### Finding the biaxial strain in the (0001) plane at which SiGeSn2 (R3m) reaches a target mean nearest-neighbour distance

At which biaxial strain in the (0001) plane does the mean nearest-neighbour distance of SiGeSn2 (R3m) come to 2.6280 Å, within 0.0006 Å? This was determined from GFN1-xTB calculations in tblite 0.8.0. Within this study, runs can be made at 0, +1.2, +2.4 and +3.6 % and at no other setting.

The first run, at 0 %, gives 2.6165 Å.

At this stage the result was too low. It is known that stretching a crystal usually moves its atoms apart, so +1.2 % was chosen next, giving 2.6210 Å.

Linear estimation from the last two results places the target near +3.1 %, so we ran +3.6 %, which yields 2.6277 Å.

The target is thus reached at +3.6 %, with 2.6277 Å, after three runs.